At what biaxial strain in the (001) plane does TiO2 (rutile) reach an effective hole mass of 4.372 mₑ, within 0.100 mₑ? To find out, I run calculations with r2SCAN in the unnamed plane-wave code. The setup allows runs at -1.5, -0.75, 0, +0.75 and +1.5 %, with no settings in between or beyond these.

Starting at 0 %, the calculation gives 2.557 mₑ. That is lower than wanted. A second run at -0.75 %, to find the direction, gives 2.203 mₑ. This made things worse, so I switch to the other side and run at +0.75 %, which gives 3.146 mₑ. The last step went the right way but not far enough, so the next run is at +1.5 %. It gives 4.303 mₑ. That is close enough to the target of 4.372 mₑ, and the search stops after four runs.